The task is to pick out, from 10 crystals that contain aluminium, a crystal whose mean nearest-neighbour distance is 2.26 Å within 0.03 Å. Candidates are run one after another with PET-OMAD-S in UPET. The table gives the mean atomic mass of every candidate, already known before the search.

| candidate | structure | mean atomic mass (u) |
|---|---|---|
| AlGa4As5 | R3m | 68.0 |
| Al2BiP | R3m | 73.5 |
| Al2RuB6 | R-3m | 24.4 |
| AlGa2InSb2As2 | Pm | 84.3 |
| Ti6AlInC2 | Pmma | 45.3 |
| YAlIn2N4 | Pm | 50.2 |
| Sc4AlGaN6 | P4/nmm | 30.0 |
| Cs2AlCuCl6 | P-3m1 | 56.9 |
| ZrHfAl | Ima2 | 98.9 |
| AlIn3B2N6 | P31m | 39.8 |

Earlier results for crystals that contain aluminium show that those with a higher mean atomic mass mostly have a larger mean nearest-neighbour distance. Used this to choose the next candidate.

First candidate: AlIn3B2N6, mean nearest-neighbour distance 1.76 Å. Going to a higher mean atomic mass because the value is too low: AlGa2InSb2As2, mean atomic mass 84.3 u, result 2.52 Å. From a linear estimate the target should lie at a mean atomic mass of about 69.1 u. The nearest candidate still untried is AlGa4As5, at 68.0 u, which gives 2.45 Å. Going to a lower mean atomic mass because the value is too high: Cs2AlCuCl6, mean atomic mass 56.9 u, result 2.60 Å. The result for Cs2AlCuCl6 moved away from the target, against the rule of thumb, so mean atomic mass is not all that counts. Carrying on. Going to a lower mean atomic mass because the value is too high: Ti6AlInC2, mean atomic mass 45.3 u, result 2.25 Å. This crystal meets the target of 2.26 Å. Search ended after five runs.